This section describes a search for the share of As replaced by Sb that brings the formation energy of Al4As3P (Cm) to -0.4695 eV/atom, with a tolerance of 0.0200 eV/atom. All runs use PBE in VASP. Only the settings 0, 33.3, 66.7 and 100 % are available for runs.

The first run is made at 0 % and gives -0.5185 eV/atom. With the first run made at a limit of the range and its value too low, settings on only one side are left for consideration. 66.7 % is selected next. The result is -0.3226 eV/atom.

With the target between the values found at 0 % and 66.7 %, the search continues at 33.3 %, where the result is -0.4038 eV/atom. The search is closed without a setting that meets the tolerance. For 0 % and 33.3 %, neighbouring settings, the results enclose the target of -0.4695 eV/atom, but both miss it by more than allowed. 0 % gives the closer result, -0.5185 eV/atom. From a linear fit through the two results, about 14 % is estimated for the target.